# Finding the pressure that gives InB5N6 (P-62m) the wanted band gap

The question is simple to state: what pressure gives InB5N6 (P-62m) a band gap of 2.19 eV, to within 0.03 eV? Calculations with r2SCAN+D3(BJ) in GPAW provide the answer. The settings at which I am able to carry out runs are 0, 2, 4 and 6 GPa.

I start with a run at 0 GPa and obtain 2.72 eV. Since I began at an extreme setting and the value was too high, every remaining candidate lies on one side of it. I therefore move to 2 GPa and obtain 2.47 eV. From the last two runs, a straight line suggests about 4.2 GPa. I take 4 GPa, the nearest available setting, which gives 2.27 eV. Going in the same direction, I try 6 GPa next, since the last step did not go far enough. It gives 2.12 eV. I have to stop here without a setting that works. The target, 2.19 eV, falls between the results for 4 GPa and 6 GPa, and these are adjacent settings. The nearer result belongs to 6 GPa (2.12 eV). Linear interpolation gives about 5.1 GPa for the target.